## Searching crystals of three elements for a target maximum zone-centre phonon frequency without LO shift

We searched 13 crystals of three elements for a maximum zone-centre phonon frequency without LO shift of 423.89 cm⁻¹ (tolerance 20.00 cm⁻¹), calculating one candidate after another with MACE-MPA-0+D3(BJ) in MACE. The table gives the bulk modulus of each candidate, taken from earlier calculations.

```
candidate         structure  bulk modulus (GPa)
GaSiO3                P-31m               145.5
KSbS2                  R-3m                43.3
SrSnO3     cubic perovskite               147.7
MoSeS                 P-3m1                69.2
Na5Br2Cl3              C2/m                23.2
LiCu7O4                P2/m               116.4
ZrPtS4                 P3m1                48.7
SnSiO4                F-43m               103.0
MgGeO3                  R32               172.9
Hf2Se3S                P3m1                33.8
Zn3Te2S              Cmc2_1                56.2
Ga4Se3S                P3m1                37.4
MgSnS2                 I4mm                59.4
```

The choice is guided by earlier results for crystals of three elements: in these, a higher bulk modulus usually comes with a higher maximum zone-centre phonon frequency without LO shift.

The first candidate is SrSnO3, with a maximum zone-centre phonon frequency without LO shift of 679.09 cm⁻¹. That is too high, so next is a crystal with a lower bulk modulus: LiCu7O4, at 116.4 GPa. It gives 829.33 cm⁻¹. The rule of thumb fails for LiCu7O4, whose result moved away from the target. Clearly the bulk modulus is not the whole story, and the search continues. Since the value lay above the target, the next candidate was KSbS2, which has a lower bulk modulus of 43.3 GPa, and its calculation returned 233.89 cm⁻¹. A linear estimate from the last two points suggests a bulk modulus near 66.6 GPa. The closest remaining candidate is MoSeS, at 69.2 GPa, giving 424.68 cm⁻¹. This meets the target of 423.89 cm⁻¹, so it is the crystal in question.